# Effect of biaxial strain in the (0001) plane on the density of states near the Fermi level of TaMoTe4 (P-6m2)

At what biaxial strain in the (0001) plane does the density of states near the Fermi level of TaMoTe4 (P-6m2) come to 0.531 states/eV per atom, within 0.005 states/eV per atom? Calculations with rev-vdW-DF2 in VASP answer this. Values exist only at -2, -1, 0, +1 and +2 %, with no intermediate settings.

At +1 % the result is 0.542 states/eV per atom.

To learn which way lowers the value, which is too high, a second run at +2 % follows, with 0.530 states/eV per atom.

This meets the target of 0.531 states/eV per atom: at +2 % the value is 0.530 states/eV per atom, after two runs.

The exact target of 0.531 states/eV per atom corresponds, by interpolation, to about +1.92 %.